Using PBE in CP2K, we seek the biaxial strain in the (100) plane for which the effective hole mass of ZrHf3Se8 (C2/m) comes to 0.513 mₑ, allowing a tolerance of 0.001 mₑ. All structures had previously been relaxed with r2SCAN+D3(BJ), a different method from the one used for the properties. Only the settings -1, 0, +1 and +2 % were available for the calculations, and any answer must be drawn from them.

The search opens with a run at +1 %, which gives 0.515 mₑ.

This is too high, and a single run does not show which way to go, so a second run is made at -1 %. It gives 0.242 mₑ.

The results at -1 % and +1 % enclose the target, so 0 %, between them, is tried next. It yields 0.513 mₑ.

That is close enough to the target of 0.513 mₑ, and the search is complete after three runs.

The table below lists every run described above, in the order in which it was made.

```
strain (%)  hole mass (mₑ)
1                    0.515
-1                   0.242
0                    0.513
```